**Setting biaxial strain in the (001) plane to reach a given in-plane stress in NbCu3Se2S2 (Cmm2)**

At which biaxial strain in the (001) plane does NbCu3Se2S2 (Cmm2) have an in-plane stress of -1.150 GPa, within 0.100 GPa? To be answered by r2SCAN calculations in GPAW. Runs are available only at -1, -0.5, +0.5 and +1 %.

The first calculation, at +1 %, gives 0.974 GPa. Value so far is too high. Since more stretching needs more tensile stress, the next setting is +0.5 %, which gives 0.498 GPa.

Estimate by straight line: -1.23 %. Next run at -1 %: -1.082 GPa. That meets the tolerance. No further runs needed.